### The number of layers that gives AuBr (P4_2/ncm) a chosen band gap

This search looks for the number of layers that brings the band gap of AuBr (P4_2/ncm) to 1.86 eV. A deviation of up to 0.02 eV is accepted. All runs use LDA in VASP 6.6.1. Structural relaxation was done separately, using PBE+D3(BJ). Runs were possible only at the settings 1, 2, 3 and 5 layers.

Run one is at 2 layers, with a result of 1.57 eV. The target is higher than this. A second point at 3 layers is taken to find the direction. It returns 1.47 eV.

The result moved away from the target. We switch to 1 layer, on the opposite side. This gives 1.87 eV. This value meets the target of 1.86 eV within the tolerance. The search is complete.